Which of the 11 crystals that contain molybdenum reaches a density of states near the Fermi level of 0.35 states/eV per atom, within 0.02 states/eV per atom? To answer this, vdW-DF2 calculations in SIESTA are run for one candidate at a time. All calculations start from structures previously relaxed with r2SCAN.

The following table gives the mean atomic mass of each candidate, which is already known.

```json
[
  {"candidate": "NbPt6Mo", "structure": "P-6m2", "mean atomic mass (u)": 169.92},
  {"candidate": "HfMo2C3", "structure": "P-3m1", "mean atomic mass (u)": 67.74},
  {"candidate": "MoP2", "structure": "Cmc2_1", "mean atomic mass (u)": 52.63},
  {"candidate": "Hf2NbMoN4", "structure": "I-4m2", "mean atomic mass (u)": 75.23},
  {"candidate": "NbIr6Mo", "structure": "P-6m2", "mean atomic mass (u)": 167.77},
  {"candidate": "NbCo6Mo", "structure": "P-6m2", "mean atomic mass (u)": 67.81},
  {"candidate": "Mo4C3", "structure": "Cmmm", "mean atomic mass (u)": 59.98},
  {"candidate": "W5Mo2", "structure": "Fmmm", "mean atomic mass (u)": 158.73},
  {"candidate": "HfTiMo2C4", "structure": "C2/m", "mean atomic mass (u)": 58.29},
  {"candidate": "NbRh6Mo", "structure": "P-6m2", "mean atomic mass (u)": 100.79},
  {"candidate": "NbNi6Mo", "structure": "P-6m2", "mean atomic mass (u)": 67.63}
]
```

Among crystals that contain molybdenum, a higher mean atomic mass has mostly gone with a higher density of states near the Fermi level in earlier results. The choice of candidates follows this trend.

For NbCo6Mo, the first candidate, the density of states near the Fermi level comes out as 1.00 states/eV per atom. This is too high, so a crystal with a lower mean atomic mass is next: HfTiMo2C4, with 58.29 u. It gives 0.34 states/eV per atom. Thus the crystal being looked for is found after two runs.